Share of Sb replaced by As as a route to a target density in AlGa2InSb4 (Cm)

This search looks for the share of Sb replaced by As at which the density of AlGa2InSb4 (Cm) equals 5.449 g/cm³, to within 0.010 g/cm³. All runs are done with LDA in GPAW. The available settings are 0, 25, 50, 75 and 100 %, and no others can be run.

A first run at 75 % gives 5.251 g/cm³. Too low so far. To learn the direction, a second run is made at 25 %, giving 5.410 g/cm³.

The change was in the right direction but too small. Continuing to 0 % gives 5.479 g/cm³. Both 0 % and 25 % fall outside the tolerance, although the target of 5.449 g/cm³ lies between their results. They are neighbours, so no setting remains between them. The nearest result is that of 0 %, 5.479 g/cm³. A straight line through the two results meets the target near 11 %.